Searching crystals of four elements for a chosen formation energy

Let's find which of 13 crystals of four elements reaches a formation energy of -0.4040 eV/atom, within 0.1000 eV/atom. The formation energy of each candidate comes from r2SCAN in VASP, one at a time. Earlier calculations give us the mean nearest-neighbour distance for each candidate. They are collected here:

```
candidate            mean nearest-neighbour distance (Å)
ZrHfTiO6 (P3m1)                                    2.113
Cd4Te2SeS (Cm)                                     2.658
YAl3InN5 (Imm2)                                    2.082
CdHgAs2P2 (C2)                                     2.420
Ba2TaAsO6 (Fm-3m)                                  2.198
NiRuSiGe (P2_1)                                    2.396
Ba2CuCl2O2 (I4/mmm)                                2.537
InNi3Pd3Sn (Pmm2)                                  2.516
SrCaZr2O6 (Cmmm)                                   2.181
Ge6Te2SeS3 (C2/m)                                  2.617
Al3Ga2In2P7 (I-4m2)                                2.397
Sc2TiSbO6 (R3)                                     2.032
LaZrNO2 (Pmma)                                     2.157
```

For crystals of four elements, the mean nearest-neighbour distance and the formation energy have mostly risen together in earlier results: a larger mean nearest-neighbour distance, a higher formation energy. That tells us where to look next. We start with InNi3Pd3Sn, and its formation energy comes out at 0.1155 eV/atom. The value is above the target, so we move to CdHgAs2P2, with its smaller mean nearest-neighbour distance of 2.420 Å. It gives -0.0422 eV/atom. The linear estimate says a mean nearest-neighbour distance of about 2.200 Å. The best match left is Ba2TaAsO6, with 2.198 Å, and it comes out at -2.7192 eV/atom. Fitting a straight line through the last two results gives a mean nearest-neighbour distance near 2.390 Å. We pick NiRuSiGe, at 2.396 Å, the nearest one left, and get -0.4091 eV/atom. So this crystal is the match, and the search ends after four runs.